I looked for one of 13 crystals that contain indium with a formation energy of -0.57 eV/atom within 0.10 eV/atom, calculating the candidates one by one with MACE-MPA-0 in MACE.

From earlier calculations, the volume per atom of each candidate is as follows:

```
candidate       structure  volume per atom (Å³)
Zr2InNiAu            Cmmm                  19.2
AlInBi2              R-3m                  29.0
Al3InO6                R3                   9.7
In4Sb3P             P-43m                  33.5
Al3Ga2In3N8            Pm                  12.7
InNiSb       half-Heusler                  20.9
ScInB2O6              R-3                  10.6
InCoCuAg             P3m1                  17.3
InSb              WC type                  27.6
Li2GaInO4           P-6m2                  12.6
InAuSn               Amm2                  25.5
Al2GaInN4            P2/m                  10.0
InCo4Bi             P-6m2                  14.5
```

Earlier results for crystals that contain indium show that those with a larger volume per atom mostly have a higher formation energy, and I used that to guide the choice. For Li2GaInO4, the first candidate, the formation energy came out as -1.79 eV/atom. That is too low, so the next candidate had a larger volume per atom: InNiSb, at 20.9 Å³. It gave -0.16 eV/atom. Fitting a straight line to the last two results gives a volume per atom of 18.8 Å³ or so for the target. Among the rest, Zr2InNiAu is closest at 19.2 Å³, and its value came to -0.52 eV/atom. This crystal fits the target, so no further candidates needed checking.